# Selecting from crystals of space group Cm that contain nitrogen a crystal with a wanted shear modulus

Exercise: which of 9 crystals of space group Cm that contain nitrogen has a shear modulus of 301.9 GPa, within 7.0 GPa? The shear modulus is calculated with r2SCAN in the unnamed plane-wave code, one candidate at a time. From earlier calculations, the candidates have the following values of volume per atom.

| candidate | volume per atom (Å³) |
|---|---|
| Sc3Ga2InN6 | 10.943 |
| Sc2AlGaN4 | 10.189 |
| W2P3N | 14.551 |
| Sc2AlIn3N6 | 14.234 |
| Al4GaInN6 | 11.343 |
| W2PN3 | 11.008 |
| B6PN5 | 6.817 |
| AlGaInN3 | 12.269 |
| B6AsN5 | 7.082 |

For crystals of space group Cm that contain nitrogen, earlier results show that those with a larger volume per atom mostly have a lower shear modulus, so the choice follows volume per atom.

The search begins with B6AsN5, giving 266.4 GPa.

Too low, so the next pick has a smaller volume per atom: B6PN5, 6.817 Å³, giving 304.8 GPa.

The search ends here: this crystal is the one sought, after two runs.